Search over pressure for the lattice parameter b of MgZn3O4 (Pm)

Target: a lattice parameter b of 3.2457 Å for MgZn3O4 (Pm), within 0.0030 Å. Setting varied: pressure. Method: MACE-MPA-0 in MACE. The data set covers 0, 2, 4, 6 and 8 GPa and no other settings.

The search begins at 8 GPa, with a result of 3.2351 Å. The value so far is too low. Since pressure usually shortens the lattice parameters, the next run uses 6 GPa. It gives 3.2463 Å. That is within the tolerance. In total the search took two runs.